We look for the share of Rh replaced by Pt that brings the lattice parameter a of AlRh (CsCl type) to 2.972 Å, allowing a tolerance of 0.001 Å. The calculations use PBEsol in the unnamed plane-wave code. Since calculations could be done at 0, 6.25, 12.5 and 25 % only, the question must be answered among these values.

The search opens with a run at 12.5 %, which gives 2.984 Å. The result lies above the target, and the direction is not yet known, so we add a run at 25 %. It gives 2.996 Å. The step was in the wrong direction. Turning back, we try 0 %, which gives 2.972 Å. The result is therefore acceptable and no further runs are needed.